## Pressure needed for a given minimum direct gap in GaAlN2 (Pmn2_1)

We look for the pressure that brings the minimum direct gap of GaAlN2 (Pmn2_1) to 2.97 eV, within 0.01 eV, using PBEsol calculations in VASP. Runs are possible only at the following settings: 0, 2, 4 and 6 GPa.

The first run, at 0 GPa, gives 2.89 eV. The value from the first run, taken at an end of the range, is too low. This leaves the settings on one side only, and 2 GPa comes next, giving 2.97 eV. That is within the tolerance. The search stops here, after two runs.